### Search over biaxial strain in the (0001) plane for a chosen phonon-limited electron mobility at 300 K in the strained plane of Al2AsP (P3m1)

This search looks for the biaxial strain in the (0001) plane that brings the phonon-limited electron mobility at 300 K in the strained plane of Al2AsP (P3m1) to 342.7 cm²/(V s), to within 30.0 cm²/(V s), using PBEsol calculations in Quantum ESPRESSO. The mobility also draws on other calculations: HSE06 bands from VASP, and GGA electron–phonon couplings from Quantum ESPRESSO. The workflow accepts 0, +1.2, +2.4 and +3.6 % as settings and no others.

A first calculation at 0 % gives 269.6 cm²/(V s).

With the first run at an end of the range and its value too low, only one direction is left to explore. The workflow continues with +2.4 %: 449.5 cm²/(V s).

From the last two runs, a linear estimate places the target at about +1.0 %. At +1.2 %, the nearest setting available, the result is 339.6 cm²/(V s).

That lies within the tolerance, which ends the search.

Each run mentioned so far is listed below, ordered by the time it was made.

```
strain (%)  phonon-limited electron mobility at 300 K in the strained plane (cm²/(V s))
0                                                                                 269.6
2.4                                                                               449.5
1.2                                                                               339.6
```